The question was which share of O replaced by S brings the density of Sr2ZrHfO6 (I4/m) to 5.78 g/cm³, give or take 0.10 g/cm³. I answered it with LDA runs in Quantum ESPRESSO. Keep in mind that the settings are limited to 0, 33.3, 66.7, 83.3 and 100 %.

I started at 100 %. That gave 4.74 g/cm³. My first run was at an end of the range. The value came out too low. That leaves settings on one side only, so I moved to 83.3 %. It gives 4.99 g/cm³. From the last two runs, a linear estimate gives roughly 31 %. So I ran 33.3 %, the nearest setting. That gave 5.83 g/cm³. This lies within the tolerance of the target. The search took three runs.